Selecting among crystals that contain tellurium by maximum zone-centre phonon frequency without LO shift

To find which of 10 crystals that contain tellurium reaches a maximum zone-centre phonon frequency without LO shift of 182.7 cm⁻¹ within 8.0 cm⁻¹, the candidates are calculated one after another with SIESTA at the LDA level. Previous calculations have established the volume per atom for each candidate, and the table that follows gathers these results.

```
candidate,structure,volume per atom (Å³)
SbAsTe2S,R3m,26.03
LiIn3P2Te2,P-4m2,27.81
ScBiTeSe2,R3m,27.01
BiAsTe2Se,R3m,28.50
SiPbTeC,R3m,25.88
Cd4TeSe2S,P3m1,27.92
MoTe2,P6_3/mmc,24.37
HfTe2,P6_3/mmc,28.53
Sb2Te2Se,R-3m,29.63
InCdAsTe,R3m,30.03
```

Earlier results for crystals that contain tellurium show that those with a larger volume per atom mostly have a lower maximum zone-centre phonon frequency without LO shift, and this trend guided the choice of candidates.

SbAsTe2S is taken as the first candidate and yields 218.4 cm⁻¹.

As the result exceeds the target, the search turns to a crystal with a larger volume per atom, namely ScBiTeSe2 (27.01 Å³), and obtains 246.7 cm⁻¹.

The value for ScBiTeSe2 departs from the target rather than approaching it, a reminder that the volume per atom is not the only factor involved. Because the last value is too high, LiIn3P2Te2 is chosen next for its larger volume per atom of 27.81 Å³, yielding 378.0 cm⁻¹.

That LiIn3P2Te2 moves the result away from the target shows the limits of the rule of thumb, since the volume per atom is not all that counts. As the result exceeds the target, the search turns to a crystal with a larger volume per atom, namely Sb2Te2Se (29.63 Å³), and obtains 183.9 cm⁻¹.

This value matches the target of 182.7 cm⁻¹ within the tolerance, so this crystal is the one sought.